### How to set the strain along [100] under uniaxial stress so that Ni3Cu3Sn2 (Pm) reaches a chosen uniaxial stress

To find the strain along [100] under uniaxial stress that brings the uniaxial stress of Ni3Cu3Sn2 (Pm) to 1.133 GPa (within 0.200 GPa), I ran a series of r2SCAN calculations with the unnamed plane-wave code. You can't pick an arbitrary value here. Runs are possible only at -2, -1, +1 and +2 %.

At +2 % the result is 2.136 GPa. At this point the result is too high. The physics helps here: more stretching needs more tensile stress. So +1 % is the sensible next step, and it returns 1.111 GPa. That meets the target within the tolerance, and the search ends here. Between the runs, 1.133 GPa itself would be hit at around +1.02 %.